Picking a crystal by density of states near the Fermi level among films that contain tantalum

Here's a search through 14 films that contain tantalum for a density of states near the Fermi level of 0.237 states/eV per atom (tolerance 0.040 states/eV per atom). Each density of states near the Fermi level is a PBE calculation in GPAW 26.7.0, done one candidate at a time. These are the mean nearest-neighbour distance values from earlier calculations, one per candidate:

```
candidate	crystal structure	film	mean nearest-neighbour distance (Å)
TaV(100)	Cmmm	9.6 Å	2.634
TaV4(110)	C2/m	8.1 Å	2.443
TaC(110)	rock salt	9.5 Å	2.173
HfTa2C3(10-10)	P-3m1	11.1 Å	2.126
Ta2NbC3(001)	I4/mmm	6.7 Å	2.167
Ta2Co(101)	I4/mcm	5.8 Å	2.525
TaWMo(11-20)	P3m1	4.5 Å	2.593
TaW2Mo2(100)	–	13 Å, Ta at the surface	2.703
HfTaNbC3(110)	I4mm	6.8 Å	2.187
TaSiC2(11-20)	R3m	8.0 Å	1.915
TaNb3O8(010)	Cmmm	3.5 Å	1.971
TaW2Si6(001)	Fmmm	13.8 Å	2.585
TaAl(11-20)	WC type	7.3 Å	2.775
TiTaGe2(010)	Amm2	4.5 Å	2.616
```

What helps here is that, in earlier results for films that contain tantalum, a larger mean nearest-neighbour distance has mostly come with a higher density of states near the Fermi level. So the mean nearest-neighbour distance can guide which one to check. I started with Ta2Co(101), which gives 1.288 states/eV per atom. That's above the target. Next is TaSiC2(11-20), whose mean nearest-neighbour distance is smaller at 1.915 Å, and it gives 0.243 states/eV per atom. This crystal fits 0.237 states/eV per atom, which means the search is over after two runs.